This section determines the pressure that brings the volume per atom of CsCu2Br3 (Cmcm) to 24.64 Å³, to within 0.20 Å³, using PBEsol as implemented in VASP 6.6.1. Calculations are available only at the settings 0, 1, 2 and 3 GPa.

A first calculation at 0 GPa gives a value of 28.83 Å³.

At this stage the value was too high. It is known that pressure lowers the volume per atom. The search therefore turned to 2 GPa, and the result was 25.41 Å³.

The value moved toward the target without reaching it. Continuing in the same direction, a run at 3 GPa gives 24.62 Å³.

That result is within the tolerance, and the search is complete after three runs.